Minimum direct gap of TiSnS4 (P-3m1) as a function of biaxial strain in the (0001) plane

This search determines the biaxial strain in the (0001) plane that brings the minimum direct gap of TiSnS4 (P-3m1) to 0.458 eV (tolerance 0.010 eV). Each run is a PBE+D3(BJ) calculation in VASP 6.6.1. Runs are available only at 0, +0.8, +1.6 and +2.4 %.

We begin at 0 % and obtain 0.534 eV. With the first run at an end of the range and its result too high, the remaining candidates lie on one side. +1.6 % is run next and gives 0.389 eV.

From the last two runs, a straight line places the target at roughly +0.84 %, so the nearest available setting, +0.8 %, is run next and gives 0.459 eV. The result matches the target of 0.458 eV within the tolerance, so the search stops after three runs.